## Selection of a crystal from crystals that contain phosphorus by its density

This section identifies a crystal among 13 crystals that contain phosphorus whose density equals 7.019 g/cm³ within 0.200 g/cm³. Each candidate is calculated in turn with SCAN in VASP. The candidates and their known mean atomic mass are as follows.

```json
[
  {"candidate": "AlInP2", "structure": "R3m", "mean atomic mass (u)": 51},
  {"candidate": "InAuP2", "structure": "P-4m2", "mean atomic mass (u)": 93},
  {"candidate": "K2PbPBr", "structure": "Cmmm", "mean atomic mass (u)": 79},
  {"candidate": "Al5Sb2P3", "structure": "R3m", "mean atomic mass (u)": 47},
  {"candidate": "Ca2MgPN", "structure": "P4/mmm", "mean atomic mass (u)": 30},
  {"candidate": "GaInP2", "structure": "P3m1", "mean atomic mass (u)": 62},
  {"candidate": "Al2BP3", "structure": "P3m1", "mean atomic mass (u)": 26},
  {"candidate": "GaP", "structure": "zinc blende", "mean atomic mass (u)": 50},
  {"candidate": "In5As2P3", "structure": "I-4m2", "mean atomic mass (u)": 82},
  {"candidate": "SnP", "structure": "rock salt", "mean atomic mass (u)": 75},
  {"candidate": "BP", "structure": "wurtzite", "mean atomic mass (u)": 21},
  {"candidate": "Zn2PbSbP", "structure": "P4mm", "mean atomic mass (u)": 98},
  {"candidate": "Al4SbAs2P", "structure": "Pm", "mean atomic mass (u)": 51}
]
```

In earlier results for crystals that contain phosphorus, crystals with a higher mean atomic mass mostly show a higher density. The search relies on this trend. The search begins with GaInP2, which yields 4.484 g/cm³. Since the result is too low, the next candidate has a higher mean atomic mass. InAuP2 (93 u) gives 7.026 g/cm³. The value matches the target of 7.019 g/cm³ within the tolerance, so this crystal ends the search after two runs.